The question was which of 12 crystals that contain titanium has a Debye temperature of 390.2 K, within 20.0 K. We calculated the Debye temperature for one candidate at a time with PET-OMat-S in UPET. Earlier calculations had given the mean nearest-neighbour distance for every candidate, as shown in the following table.

| candidate | structure | mean nearest-neighbour distance (Å) |
|---|---|---|
| Ti2Al6CuPt3 | Cmmm | 2.71 |
| Zr3TiCo4Sb4 | P-43m | 2.61 |
| TiNbRuN3 | P3m1 | 2.10 |
| Ti3CoPt2Si2Ge | Amm2 | 2.43 |
| Sc3TiN4 | Pm-3m | 2.22 |
| TiV2W | Heusler | 2.68 |
| Ti2PdPtGe4 | Pm | 2.60 |
| Hf2TiVN4 | Cmmm | 2.19 |
| Ti4Ir7Ge6 | Im-3m | 2.60 |
| Ti3GeO8 | C2 | 1.79 |
| TiCo6Si6 | P6/mmm | 2.36 |
| HfTiC | Cmmm | 2.19 |

Among crystals that contain titanium, a larger mean nearest-neighbour distance had mostly gone with a lower Debye temperature in earlier results, and we chose candidates accordingly.

First calculated was TiNbRuN3, with a Debye temperature of 512.4 K.

Too high. The next candidate, Sc3TiN4, had a larger mean nearest-neighbour distance of 2.22 Å and came out at 891.2 K.

The result for Sc3TiN4 moved away from the target, against the rule of thumb, so the mean nearest-neighbour distance was not all that counted. The search went on. Since the result was too high, we chose Ti2Al6CuPt3, with a larger mean nearest-neighbour distance (2.71 Å). Its result was 337.2 K.

A straight line through the last two results put the target at a mean nearest-neighbour distance of about 2.66 Å. The nearest remaining candidate was TiV2W (2.68 Å), which gave 257.9 K.

For TiV2W, the value moved away from the target, which showed that the mean nearest-neighbour distance was not the only factor. We carried on with the search. Since the result was too low, we chose Ti3CoPt2Si2Ge, with a smaller mean nearest-neighbour distance (2.43 Å). Its result was 399.7 K.

That matched the target of 390.2 K, and no further crystals were checked.